## Determination of the pressure that yields a prescribed density in Sr2HfTiO6 (P4/mmm)

At which pressure does the density of Sr2HfTiO6 (P4/mmm) come to 6.474 g/cm³, within 0.010 g/cm³? This is determined below with optB88-vdW in SIESTA. The settings considered here are restricted to 0, 1.5, 3, 4.5 and 6 GPa.

Starting at 0 GPa, the calculation gives 6.269 g/cm³. It is known that pressure raises the density. With the current value too low, the calculation was therefore repeated at 1.5 GPa, which yielded 6.324 g/cm³. A linear estimate from the last two runs places the target near 5.6 GPa. The closest setting available is 6 GPa, and it yields 6.477 g/cm³. The required setting is 6 GPa, for which 6.477 g/cm³ is found.